Choosing the pressure that gives TiTa2Co9 (P4/mmm) a wanted mean nearest-neighbour distance

The question is at which pressure the mean nearest-neighbour distance of TiTa2Co9 (P4/mmm) reaches 2.5139 Å, within 0.0020 Å. Calculations with PET-OMat-S in UPET answer it. Calculations are available only at 0, 2.5, 5, 7.5 and 10 GPa.

A first calculation at 0 GPa yields 2.5428 Å. The last value was too high. It is known that pressure usually brings the atoms closer together. We therefore try 2.5 GPa. With this setting the result is 2.5331 Å. A straight line through the last two runs reaches the target at about 7.4 GPa. The nearest available setting is 7.5 GPa. It gives 2.5135 Å. This is within the tolerance of the target. The search stops here.